Picking out one of the crystals of space group C2 that contain arsenic by its band gap

Our goal is a band gap of 0.9 eV, within 0.1 eV, among 13 crystals of space group C2 that contain arsenic. We compute the band gap of one candidate after another with HSE06@PBE in GPAW. The structures come from an earlier relaxation with PBEsol.

The table lists the mean atomic mass of each candidate, which we already know.

```
candidate     mean atomic mass (u)
Al6SbAs2P3                   43.87
AlGa2In2As5                  77.07
Al3Ga4As7                    63.16
Al2In2SbAs3                  78.77
Al2Ga2SbAsP2                 56.51
MgHgAs2O7                    44.25
Al5Ga2As7                    57.06
Mg2Si2AsP3                   34.08
MgCdAs2O7                    36.23
AlAgAs2P2                    57.77
Ga3SbAs2                     80.13
MgZnAs2O7                    31.96
Al3InAs2P2                   50.94
```

Earlier results for crystals of space group C2 that contain arsenic show that those with a higher mean atomic mass mostly have a smaller band gap. We use this to guide the choice.

Our first choice, Al2Ga2SbAsP2, yields 1.6 eV. We need a lower value, so we choose AlAgAs2P2, with a higher mean atomic mass of 57.77 u. Its result is 1.7 eV. Contrary to the rule of thumb, AlAgAs2P2 takes us further from the target. Clearly, the mean atomic mass is not all that counts. Since the value lies above the target, we move to a higher mean atomic mass and take Al3Ga4As7, at 63.16 u. It yields 1.8 eV. Against the rule of thumb, Al3Ga4As7 leaves us further from the target, which shows the limits of the mean atomic mass as a guide. Since the value lies above the target, we move to a higher mean atomic mass and take AlGa2In2As5, at 77.07 u. It yields 1.0 eV. The result lies within the tolerance of the target, which makes this the crystal we seek.